Here we search for the biaxial strain in the (0001) plane that gives MgZnSe2 (P3m1) a minimum direct gap of 1.612 eV, with a tolerance of 0.006 eV, by running PBEsol calculations in VASP. Runs are available at -1.6, -0.8, 0, +0.8 and +1.6 % and at no other settings.

A first calculation at 0 % yields 1.571 eV. This falls short of the target. To find out which way to move, we make a second run at -1.6 %, which gives 1.609 eV. That is within the tolerance, and no further runs are needed.